Target minimum direct gap of MoS2 (R3m): search over the number of layers

We search for the number of layers that gives MoS2 (R3m) a minimum direct gap of 2.27 eV within 0.01 eV. The minimum direct gap is calculated with HSE06@PBE in GPAW 26.7.0. The crystal structures had been relaxed beforehand with a different method, r2SCAN+D3(BJ). Only the settings 1, 2, 3 and 4 layers are available for calculation.

A first calculation at 3 layers gives 2.21 eV.

The value is too low. The direction is not yet known, so a further run is made at 2 layers. It yields 2.27 eV.

This result matches the target of 2.27 eV within the tolerance. The search ends here, after two runs.